Which crystal should we pick? The candidates are 9 crystals of space group R3m. The goal is an effective electron mass of 0.64 mₑ, within 0.04 mₑ. We compute the effective electron mass of each candidate separately, with PBE in Quantum ESPRESSO. The structures used here were not relaxed with the same method. They had been relaxed with PBEsol first.

The table below lists the band gap for each candidate. These values come from earlier calculations.

| candidate | band gap (eV) |
|---|---|
| ScAl2Ga2N5 | 2.635 |
| HfTiPb2O6 | 2.595 |
| ZrTiPb2O6 | 2.609 |
| Zn4PbSe5 | 0.679 |
| Mg2AsI | 0.786 |
| Zn2TeS | 0.370 |
| Zr2AuIrSn2 | 1.175 |
| Zn3GaInO6 | 1.109 |
| ZnSiN2 | 0.738 |

For crystals of space group R3m, past results show a trend. When the band gap is larger, the effective electron mass is mostly larger as well. We let this guide the search. We start with Zn3GaInO6. The result is 0.19 mₑ. Since the value is too low, a crystal with a larger band gap is chosen next. This is HfTiPb2O6, with 2.595 eV, and it gives 1.21 mₑ. Too high, so the next pick has a smaller band gap. That is Zr2AuIrSn2, at 1.175 eV, and it comes out at 0.62 mₑ. This crystal is the one we were looking for.